Dependence of the effective electron mass of Ga2InN3 (Cm) on share of Ga replaced by Al

Calculations with PBE, performed in VASP 6.6.1, were used to establish at which share of Ga replaced by Al the effective electron mass of Ga2InN3 (Cm) came to 0.09 mₑ within a tolerance of 0.01 mₑ. No settings other than 0, 25, 50, 75 and 100 % could be used for the runs.

A first calculation was carried out at 25 % and gave 0.12 mₑ. The result exceeded the target. With only one run, the direction of change was not yet known, so a further run was made at 0 %, which gave 0.08 mₑ. This value satisfied the tolerance set for the target, and the search finished after two runs in total.